# Matching a target minimum direct gap within crystals of space group I-42m

Question: which of 10 crystals of space group I-42m has a minimum direct gap of 1.112 eV, within 0.100 eV? The minimum direct gap is calculated with PBE in CP2K, one candidate at a time. Each candidate's volume per atom, taken from earlier calculations:

```json
[
  {"candidate": "HfTi3O8", "volume per atom (Å³)": 10.44},
  {"candidate": "Zr3HfS8", "volume per atom (Å³)": 21.01},
  {"candidate": "KScTi2O6", "volume per atom (Å³)": 11.26},
  {"candidate": "HfSn3O8", "volume per atom (Å³)": 11.96},
  {"candidate": "LaScAl2O6", "volume per atom (Å³)": 10.44},
  {"candidate": "TiZnCu2Se4", "volume per atom (Å³)": 22.87},
  {"candidate": "Zr3HfO8", "volume per atom (Å³)": 11.41},
  {"candidate": "Rb3SbSe4", "volume per atom (Å³)": 49.29},
  {"candidate": "Ga4SbAs2P", "volume per atom (Å³)": 24.64},
  {"candidate": "BaHf2PbO6", "volume per atom (Å³)": 14.47}
]
```

The choice is guided by earlier results for crystals of space group I-42m: a larger volume per atom has mostly come with a smaller minimum direct gap.

Starting with BaHf2PbO6, the calculated minimum direct gap is 3.420 eV. This is too high. The next candidate should have a larger volume per atom. Ga4SbAs2P, at 24.64 Å³, gives 0.158 eV. A straight line through the two latest results reaches the target at a volume per atom of about 21.67 Å³. Next is Zr3HfS8, the closest left at 21.01 Å³, giving 1.142 eV. That matches the target of 1.112 eV, so this is the crystal sought, found after three runs.